For PtMo3 (Pm-3n), the biaxial strain in the (001) plane is to be found at which the mean nearest-neighbour distance comes to 2.532 Å ± 0.002 Å. Each setting is calculated with PBEsol in GPAW 26.7.0. Calculations are available only at the following settings: -2, -1, 0, +1 and +2 %.

A first calculation at 0 % returns 2.551 Å. The value so far is too high. Since stretching a crystal usually moves its atoms apart, the next run moves to -1 %, which gives 2.531 Å. The deviation from the target is now within the tolerance. The search therefore ends after two runs.